### Screening crystals that contain lithium for a chosen minimum direct gap

Among 14 crystals that contain lithium, we seek one whose minimum direct gap is 1.4 eV, to within 0.2 eV. Each candidate is calculated in turn with HSE06, using VASP.

Earlier calculations provide the mean nearest-neighbour distance for every candidate. These values are collected below.

| candidate | mean nearest-neighbour distance (Å) |
|---|---|
| Li3VO4 (I-42m) | 1.806 |
| LiTaO3 (R3c) | 1.938 |
| LiInSi2O6 (C2/c) | 1.703 |
| Li3NbO4 (I-42m) | 1.896 |
| LiLaO2 (P6_3/mmc) | 1.942 |
| Li6I3N (P-3m1) | 2.469 |
| Li4NF (R-3m) | 1.987 |
| LiN3 (R-3m) | 1.441 |
| Li2SnN2 (P-3m1) | 2.088 |
| LiScRhSb (F-43m) | 2.764 |
| LiAlCd2Te4 (I-42m) | 2.699 |
| Li8GeSnO8 (Amm2) | 1.883 |
| LiTaS3 (R3c) | 2.353 |
| Li2SnTe3 (Imm2) | 2.731 |

Among crystals that contain lithium, a larger mean nearest-neighbour distance has mostly gone together with a smaller minimum direct gap in earlier results. We use this tendency to choose among the candidates.

Starting with LiTaO3, we obtain 5.3 eV. The value lies above the target, which points to a crystal with a larger mean nearest-neighbour distance. For Li2SnTe3, with 2.731 Å, the result is 1.3 eV. The value is within the tolerance of the target, and this crystal is the one sought.